We have 11 crystals that contain molybdenum and want one whose density is 11.65 g/cm³, give or take 0.20 g/cm³. We calculate the density for one candidate after another with PET-OMat-S in UPET. For each candidate, the mean atomic mass is already known. Here it is:

| candidate | mean atomic mass (u) |
|---|---|
| La2MoN2O2 (P-6m2) | 62.0 |
| Pd2RuMo3Si3 (P3m1) | 76.2 |
| TaVMoP3 (P3m1) | 70.1 |
| CoNiMo2 (Pmmm) | 77.4 |
| Nb2CrMo3 (R-3m) | 87.6 |
| Ru3Mo (P6_3/mmc) | 99.8 |
| TiMo2Si6 (C222) | 45.4 |
| WMoSi2Ge2 (Amm2) | 80.2 |
| TiMoSi4 (P2/c) | 42.7 |
| Zr2Nb2MoC5 (R-3m) | 52.4 |
| CaMgWMoO8 (I-4) | 39.3 |

Here the mean atomic mass helps us. For crystals that contain molybdenum, earlier results show that a higher mean atomic mass mostly means a higher density, so we pick candidates accordingly. We begin with La2MoN2O2 and get 6.54 g/cm³. Too low. We move to a higher mean atomic mass and take Ru3Mo, whose mean atomic mass is 99.8 u. It gives 11.64 g/cm³. That is the one we want, so we stop the search after two runs.